# Dependence of the density of Sr2HfNbO6 (P4/mmm) on pressure

The question is at which pressure the density of Sr2HfNbO6 (P4/mmm) comes to 6.87 g/cm³ to within 0.02 g/cm³. It is answered by calculations with r2SCAN+D3(BJ)-ATM in the unnamed code. Calculations can be carried out at the following settings only: 0, 3, 6 and 9 GPa.

First setting: 0 GPa. Result: 6.68 g/cm³. At this stage the result is too low, and pressure raises the density. Setting 3 GPa is therefore run next. It gives 6.78 g/cm³. Estimate (straight line through the last two runs): about 5.7 GPa. Next run at 6 GPa, nearest available. Result: 6.88 g/cm³. This meets the target of 6.87 g/cm³ within the tolerance, and the search stops here.